### Finding the biaxial strain in the (111) plane that gives Cu3Pd (Cu3Au type) a chosen maximum zone-centre phonon frequency without LO shift

To find the biaxial strain in the (111) plane for which the maximum zone-centre phonon frequency without LO shift of Cu3Pd (Cu3Au type) is 248.3 cm⁻¹ (within 0.2 cm⁻¹), I ran a series of PBEsol calculations in the unnamed plane-wave code. Only -1, 0, +1 and +2 % can be used as settings.

I started at +2 %, which gives 247.7 cm⁻¹. The value from the first run, taken at an end of the range, was too low. The settings left to try all lie on the same side of it. Of these, 0 % is next, with a result of 249.7 cm⁻¹.

A linear estimate from the last two points gives about +1.4 %, so I chose the nearest available setting, +1 %. This yields 248.2 cm⁻¹. The value is within the tolerance, so the search was complete after three runs.